This search varies the biaxial strain in the (0001) plane for Al5GaAs3P3 (P3m1) until its in-plane stress comes within 0.400 GPa of 3.593 GPa. Each run uses LDA in CP2K. Runs are possible only at -2, -1, +1 and +2 %.

The first try uses −1 % and yields −1.871 GPa. Because more stretching needs more tensile stress, a value that is too low calls for a step toward +1 %. That run yields 1.756 GPa. A linear estimate places the target at about +2.0 %. Since +2 % is the nearest available setting, the next run uses it and gives 3.395 GPa. That is within the tolerance. The search ends after three runs.